Which of the crystals that contain lead has the wanted longitudinal speed of sound

Which of 9 crystals that contain lead has a longitudinal speed of sound of 2.432 km/s, within 0.080 km/s? The longitudinal speed of sound is calculated for one candidate at a time, with PBEsol in GPAW.

Each candidate comes with a known mean atomic mass:

| candidate | structure | mean atomic mass (u) |
|---|---|---|
| PbS | rock salt | 120 |
| MgPbS2 | P4/mmm | 74 |
| GePbB2O6 | R-3 | 40 |
| Cs2CdPbI6 | Fm-3m | 135 |
| Ag2PbS2 | P-3m1 | 97 |
| Mg2Pb | antifluorite | 85 |
| LiPbH3 | cubic perovskite | 43 |
| CsPbI3 | cubic perovskite | 144 |
| WPb2 | P6_222 | 199 |

A rule from earlier results applies to crystals that contain lead. Those with a higher mean atomic mass mostly have a lower longitudinal speed of sound. So the mean atomic mass guides the choice.

Candidate one is Ag2PbS2. Its calculated longitudinal speed of sound is 3.627 km/s. The value is above the target. Next is CsPbI3, with a higher mean atomic mass of 144 u. It gives 2.361 km/s. This is within the tolerance. It is the crystal we were looking for.